The task is to find the number of layers at which the minimum direct gap of GaInS2 (P6_3mc) reaches 1.48 eV, within 0.07 eV. We answer this with r2SCAN+D4 calculations in the unnamed code. The workflow can run calculations only at 1, 2, 3 and 4 layers.

At 4 layers, the first calculation gives 1.09 eV. Since the first run already sat at one end of the range and fell short, the search can only continue in one direction. The next run uses 3 layers and returns 1.47 eV. With that, the target is reached within the tolerance and the workflow stops.